Finding the biaxial strain in the (0001) plane that gives SrBiAsO6 (P312) the density we want

We want the biaxial strain in the (0001) plane at which the density of SrBiAsO6 (P312) reaches 6.205 g/cm³, within 0.020 g/cm³, and we find it with r2SCAN calculations in the unnamed plane-wave code. The settings we can actually compute are -2.4, -1.2, 0, +1.2 and +2.4 %, and that is the full list.

We start at 0 % and get 6.060 g/cm³. Right now we are too low. Here the physics helps: stretching a crystal usually lowers its density. That points us to -1.2 %, which gives 6.139 g/cm³. We take a linear estimate through the last two runs: about -2.2 %. The nearest available setting, -2.4 %, gives 6.219 g/cm³. This one lands close enough to 6.205 g/cm³, inside the tolerance, and the search ends.